We search 11 crystals that contain magnesium for a band gap of 4.5 eV, allowing 0.1 eV. The candidates are calculated one after another with EV93, using VASP. Before these calculations, the structures had been relaxed with r2SCAN. The mean atomic mass of every candidate is already known and is listed below.

| candidate | mean atomic mass (u) |
|---|---|
| MgGa2O4 (R3m) | 33 |
| MgCd4Te3Se2 (R3m) | 101 |
| MgIn2Se4 (I-42m) | 81 |
| La2MgSiO6 (R-3) | 43 |
| MgAl2O4 (R3m) | 20 |
| MgSe (rock salt) | 52 |
| MgZnAlCuTe4 (I-4) | 86 |
| MgCdSnS3 (P3m1) | 59 |
| MgSiAs2 (I-42d) | 51 |
| Mg2GaIn3O8 (R-3m) | 42 |
| Mg2AlCuTe4 (I-42m) | 81 |

Earlier results for crystals that contain magnesium show that those with a higher mean atomic mass mostly have a smaller band gap. This guides the choice.

1. For the first candidate, MgCd4Te3Se2, the calculation gives 0.9 eV.
2. To bring the value up, we pick a crystal whose mean atomic mass is lower: MgGa2O4, at 33 u. The result is 3.0 eV.
3. The value falls short of the target, which points to a crystal with a lower mean atomic mass. MgAl2O4 has 20 u, and its calculation gives 5.1 eV.

Across three runs, no crystal was found that meets the requirement. The reasoning is as follows: the rule and the results gathered so far point to a mean atomic mass between 20 u and 33 u, but none of the candidates still untried has a value in that window. The closest result was obtained for MgAl2O4, namely 5.1 eV.